Search for the thickness of a film with (10-10) faces that brings the ionisation energy of AlP (wurtzite) to 5.927 eV, within 0.003 eV, using MS2 calculations in GPAW 26.7.0. These calculations use geometries relaxed earlier with r2SCAN. Calculations are limited to the settings 6.7, 10, 13.4 and 16.7 Å.

Run 1, at 16.7 Å, gives 5.922 eV. A value below the target at the end of the range leaves only one direction open. The run with 10 Å comes next and gives 5.951 eV.

The results at 10 Å and 16.7 Å fall either side of the target. A run at 13.4 Å, between them, comes out at 5.929 eV. That meets the target of 5.927 eV within tolerance. No further runs needed.